To find a crystal among 8 crystals of space group R-3m that contain cobalt with a formation energy of -0.27 eV/atom (within 0.01 eV/atom), I calculated candidates one at a time using PBE in VASP.

The mean atomic mass is already known for every candidate, as listed below.

| candidate | mean atomic mass (u) |
|---|---|
| ScGa4Co8Ni3 | 60.7 |
| CrCo2Cu | 58.4 |
| V2Co13Mo11 | 74.0 |
| LaZn2Co9 | 66.7 |
| Mn4Co9Ru2Si5 | 54.6 |
| Sm2Ga2Co15 | 69.7 |
| ScGa4Fe3Co8 | 60.2 |
| VCo2Ni | 56.9 |

For crystals of space group R-3m that contain cobalt, earlier results suggest that a higher mean atomic mass usually comes with a higher formation energy, so the choice follows that trend.

A first run on Sm2Ga2Co15 yields -0.10 eV/atom.

With the last result too high, ScGa4Fe3Co8 follows (mean atomic mass 60.2 u, which is lower), and it gives -0.27 eV/atom.

It falls within the tolerance, so the crystal has been found.